Among 13 films with (100) faces, one with an electron affinity of 2.98 eV, within 0.09 eV, is wanted. Calculations with vdW-DF-C09 in SIESTA 5.4.2 treat one candidate at a time. A separate relaxation with PBE supplied the crystal structures.

The band gap of each candidate has been calculated before. The table that follows reports these results.

| candidate | crystal structure | film | band gap (eV) |
|---|---|---|---|
| Ge3Sn2(100) | C2/m | 12.5 Å, H-capped | 0.183 |
| CdSn2O3(100) | C2/m | 4.6 Å | 0.970 |
| BaFe2P2O8(100) | P-1 | 8.1 Å | 0.308 |
| Sc3Al2N5(100) | C2/m | 13.9 Å | 0.912 |
| ZrHfO4(100) | I-4m2 | 4.0 Å | 4.359 |
| Cs2S3(100) | Cmc2_1 | 11.7 Å | 1.477 |
| Sr2ZrTiO6(100) | I4/m | 8.5 Å | 2.857 |
| AlGa2As3(100) | Imm2 | 10.2 Å | 0.881 |
| BaSrHf2O6(100) | I-42m | 8.8 Å | 3.512 |
| ScInO3(100) | C2/m | 11.6 Å | 1.892 |
| Al3AsP2(100) | I-4m2 | 5.9 Å | 0.327 |
| Si2GeC(100) | Pmn2_1 | 12.4 Å | 0.226 |
| TiWO5(100) | Pmn2_1 | 3.8 Å | 2.615 |

Among films with (100) faces, a larger band gap has in earlier results mostly gone together with a smaller electron affinity. The search draws on this tendency.

We begin with AlGa2As3(100), which gives 4.16 eV. This is too high, so a crystal with a larger band gap comes next. It is TiWO5(100), with a band gap of 2.615 eV, and it gives 4.15 eV. Since the value is too high, the next candidate should have a larger band gap. For ZrHfO4(100) (4.359 eV), the result is 2.85 eV. This is too low, so a crystal with a smaller band gap comes next. It is BaSrHf2O6(100), with a band gap of 3.512 eV, and it gives 2.10 eV. For BaSrHf2O6(100), the value moved the wrong way. So the band gap does not decide the matter alone. The search proceeds. Since the value is too low, the next candidate should have a smaller band gap. For Sr2ZrTiO6(100) (2.857 eV), the result is 3.01 eV. With this result the target is met within the tolerance. This crystal is the answer, and the search took five runs.